### Which of the crystals of three elements has the band gap we need

The question was which of 10 crystals of three elements has a band gap of 2.39 eV, to within 0.05 eV. I calculated the band gap for one candidate at a time with GLLB-SC in GPAW 26.7.0. For the geometries, I used structures that had been relaxed with r2SCAN+D3(BJ) beforehand.

Here are the candidates with their mean atomic mass, which we already know:

<table>
<tr><th>candidate</th><th>mean atomic mass (u)</th></tr>
<tr><td>HfPtS4 (C2/m)</td><td>84</td></tr>
<tr><td>Sn3Se4S2 (P-1)</td><td>82</td></tr>
<tr><td>Hf2Se3S (Pm)</td><td>104</td></tr>
<tr><td>Al2SeS (P3m1)</td><td>41</td></tr>
<tr><td>BiSbTe3 (P3m1)</td><td>143</td></tr>
<tr><td>Mo4Se7S (Pm)</td><td>81</td></tr>
<tr><td>Ga4TeSe3 (Cm)</td><td>80</td></tr>
<tr><td>HfSeS (C2/m)</td><td>97</td></tr>
<tr><td>AlPS4 (I222)</td><td>31</td></tr>
<tr><td>WMoSe4 (P-6m2)</td><td>99</td></tr>
</table>

I chose candidates with one trend in mind: in earlier results for crystals of three elements, those with a higher mean atomic mass tend to have a smaller band gap.

For BiSbTe3, the first candidate, the band gap came out as 0.58 eV. With the result too low, I turned to HfPtS4, which has a lower mean atomic mass (84 u), and obtained 1.10 eV. That is too low, so the next candidate had a lower mean atomic mass: Al2SeS, at 41 u. It gave 2.38 eV. This crystal fits the target, so no further candidates needed checking.